Finding the pressure that gives Tl6SiGeF14 (Cmmm) the right lattice parameter c

To settle which pressure yields a lattice parameter c of 5.775 Å for Tl6SiGeF14 (Cmmm), within 0.007 Å, a series of r2SCAN calculations was run in VASP 6.6.1. Because runs can only be performed at 0, 1.5, 3, 4.5 and 6 GPa, the question comes down to choosing among these settings.

To begin with, a run at 6 GPa gives 5.761 Å. So far the result is too low. Physics offers a guide here: pressure usually shortens the lattice parameters. Following that hint, the next run uses 3 GPa and yields 5.832 Å. As the target sits between the results at 3 GPa and 6 GPa, the setting 4.5 GPa in between is tried next. The result is 5.796 Å. In the end no setting hits the mark. The neighbouring settings 4.5 GPa and 6 GPa give results that bracket the target of 5.775 Å, yet neither falls within the tolerance. The closer of the two is 6 GPa, at 5.761 Å, and a straight line between the two results would reach the target at roughly 5.4 GPa.